Which of 9 crystals that contain selenium has a mean nearest-neighbour distance of 2.976 Å, within 0.030 Å, is examined here with LDA in CP2K 2026.2, the mean nearest-neighbour distance being calculated for one candidate at a time.

Each candidate's mean atomic mass, already known, is given in the table below.

```
candidate         structure  mean atomic mass (u)
Sc4Sb3AsTe4Se8          R3m                  88.1
Zn2SeO                P-4m2                  56.4
Zn2SeS                   Cm                  60.4
GaSe            zinc blende                  74.3
HgSe3N                 C2/m                  90.3
ZnAl2Se4                I-4                  62.2
BiSb5Te5Se             P3m1                 127.9
MgZn3Se4               P3m1                  67.0
Cd4PbTe4Se              R3m                 124.6
```

Earlier results for crystals that contain selenium show that those with a higher mean atomic mass mostly have a larger mean nearest-neighbour distance. This trend was used to guide the choice of candidates.

A value of 2.113 Å is found for the first candidate, Zn2SeO. This result is too low, so a crystal with a higher mean atomic mass is taken next: BiSb5Te5Se, with a mean atomic mass of 127.9 u. It gives 2.997 Å. This crystal meets the target within the tolerance and is thus the one being looked for.